**Which value of the biaxial strain in the (0001) plane brings GaInCu2O4 (P-3m1) to the wanted minimum direct gap**

My goal was a minimum direct gap of 0.949 eV for GaInCu2O4 (P-3m1), within 0.005 eV, by adjusting the biaxial strain in the (0001) plane. I did the calculations in VASP at the PBEsol level. Any run I do has to be at one of -2.4, -1.2, 0, +1.2 and +2.4 %, as no other settings are possible.

Starting at 0 %, I got a value of 0.981 eV.

The value was above the target. Since a single run doesn't show the direction, I made a second one at +1.2 %, which gave 0.949 eV. Close enough to the target, so I stopped here.